I wanted to find the biaxial strain in the (001) plane at which Fe2TeSe (P4mm) has a net spin moment per atom of 0.90 μB (tolerance 0.01 μB), so I ran SIESTA with LDA at several settings. Of all the settings, only -3.6, -2.4, -1.2 and 0 % are open to me for runs.

I started at 0 % and got 0.84 μB. The value from my first run was too low, and that run had used the last setting available in that direction. That left one side only, so I tried −1.2 % and got 0.87 μB.

A straight line through the last two runs reaches the target at about −2.4 %. The nearest setting I could use was −2.4 %, and it gave 0.90 μB. That falls within the tolerance, so I did not need further runs. It took three runs in all.